Targeting a prescribed density of LaAlO3 (Imma) via the biaxial strain in the (001) plane

Calculations with MACE-MPA-0+D3(BJ) (MACE) are used to find the biaxial strain in the (001) plane that brings the density of LaAlO3 (Imma) to 6.426 g/cm³, within 0.020 g/cm³. Calculations are available only at the following settings: 0, +1.2, +2.4 and +3.6 %.

The first setting, +2.4 %, yields 6.273 g/cm³.

The current value is too low. Since stretching a crystal usually lowers its density, the next run uses +1.2 % and gives 6.381 g/cm³.

The last step moved toward the target but not far enough. The next run, at 0 %, gives 6.491 g/cm³.

The search terminates with no qualifying setting. Between the neighbouring settings 0 % and +1.2 % the result crosses the target of 6.426 g/cm³, but both values miss it by more than the tolerance. +1.2 % comes closest with 6.381 g/cm³, and linear interpolation locates the target at roughly +0.7 %.